This brief records a search among 11 crystals that contain magnesium for an effective electron mass of 0.498 mₑ (tolerance 0.020 mₑ). Each candidate is calculated in turn with SIESTA at the PBE+D3(BJ) level. The crystal structures had been relaxed beforehand with PBEsol.

The table below lists the band gap of each candidate, taken from previous calculations.

| candidate | band gap (eV) |
|---|---|
| MgZnSn2O6 (R3) | 2.02 |
| MgCu2SnS4 (I-4) | 0.52 |
| Mg3ZnSi4O12 (C2) | 4.27 |
| MgCd4Se5 (I-4m2) | 1.08 |
| Mg2Hg2OF6 (Pmmn) | 2.15 |
| Mg2Zn2OF6 (Pmmn) | 4.06 |
| MgAl4CdS8 (F-43m) | 2.58 |
| MgZn2CdO4 (Cm) | 0.88 |
| Mg2Zn3O5 (Imm2) | 1.61 |
| Ca2Mg2OF6 (Pmmn) | 4.77 |
| MgCd2HgTe4 (Pm) | 0.85 |

The selection is guided by a trend seen in earlier results for crystals that contain magnesium: those with a larger band gap tend to have a larger effective electron mass.

The first candidate is MgCu2SnS4, with an effective electron mass of 0.130 mₑ. Being too low, the last result points to a larger band gap. Mg3ZnSi4O12, with 4.27 eV, is calculated next and gives 0.440 mₑ. The result is too low, so a crystal with a larger band gap is taken next: Ca2Mg2OF6, with a band gap of 4.77 eV. It gives 0.507 mₑ. With this result inside the tolerance, the crystal is identified and the search stops.